## The minimum direct gap of crystals that contain nitrogen and the choice of a crystal

Calculations with mBJ in VASP, one candidate at a time, are to find which of 12 crystals that contain nitrogen has a minimum direct gap of 4.904 eV within 0.100 eV. The calculations start from structures relaxed earlier with PBEsol. The table gives the known mean atomic mass of each candidate.

```
candidate   structure  mean atomic mass (u)
Si3N4          P6_3/m                  20.0
AlB3N4          P-43m                  14.4
InBN2            P3m1                  38.4
Sc2AlInN4        Pmm2                  36.0
Sc2Al3GaN6         Cm                  27.1
AlIn3N4         P-43m                  53.4
GeSn5N8            Pm                  55.6
Al7GaN8            Cm                  23.2
Y6ScAlN8         C2/m                  44.8
Sc2GaN3        I4/mmm                  33.6
ScIn2N3         P-3m1                  52.8
Zr3Si3N8           R3                  33.6
```

Earlier results for crystals that contain nitrogen show that those with a higher mean atomic mass mostly have a smaller minimum direct gap. The choice of candidate follows this rule.

The first candidate is AlB3N4, with a minimum direct gap of 5.032 eV.

Since the result lies above the target, the next candidate should have a higher mean atomic mass. The choice is Si3N4 (20.0 u), giving 5.896 eV.

The rule of thumb fails for Si3N4, whose result moved away from the target, so more than the mean atomic mass is at work. The search goes on. Since the result is too high, Sc2Al3GaN6 is taken next, with its higher mean atomic mass of 27.1 u. It gives 2.659 eV.

The last two results, joined by a straight line, point to a mean atomic mass of about 22.2 u. Of the remaining crystals, Al7GaN8, with 23.2 u, is closest and gives 4.959 eV.

The crystal sought is thus found, its value meeting the target of 4.904 eV within the tolerance.